# Finding among crystals of space group Cm that contain palladium a crystal with a target density

Out of 13 crystals of space group Cm that contain palladium, the aim was to find one with a density of 10.24 g/cm³, allowing 0.20 g/cm³. Candidates were calculated one after another with PBE in VASP 6.6.1.

We already had the mean atomic mass for all candidates, as shown in the table.

| candidate | mean atomic mass (u) |
|---|---|
| CoNi6PdSi4Ge4 | 57.52 |
| MnCoPd2 | 81.68 |
| Zr2Zn5Pd5 | 86.79 |
| Pd6Bi3SbSe4 | 121.65 |
| Pd6BiSb3Se4 | 109.19 |
| CoNiPd2 | 82.62 |
| Pd3Rh3Bi5Sb | 149.55 |
| MnFePd | 72.40 |
| Pd2GeBi | 123.61 |
| NiPd2RuSi8 | 49.77 |
| FeCoPd2 | 81.90 |
| CoPd2Pt | 116.71 |
| Ni5Pd3Si8 | 52.34 |

For crystals of space group Cm that contain palladium, earlier results indicated that a higher mean atomic mass mostly went with a higher density. We used this to choose among the candidates.

For the first candidate, Pd2GeBi, the calculation gave 10.55 g/cm³.

The last value exceeded the target, so CoPd2Pt, with its lower mean atomic mass of 116.71 u, was calculated next, giving 13.39 g/cm³.

The result for CoPd2Pt moved away from the target, against the rule of thumb, so mean atomic mass was not all that counted. The search went on. Since the last result was too high, a candidate with a lower mean atomic mass was taken. For MnFePd (72.40 u), 9.13 g/cm³ was obtained.

A straight line through the last two results put the target at a mean atomic mass of about 83.95 u. Of the remaining candidates, CoNiPd2 came nearest, at 82.62 u, and gave 10.33 g/cm³.

This crystal met the target within the tolerance, and the search ended after four runs.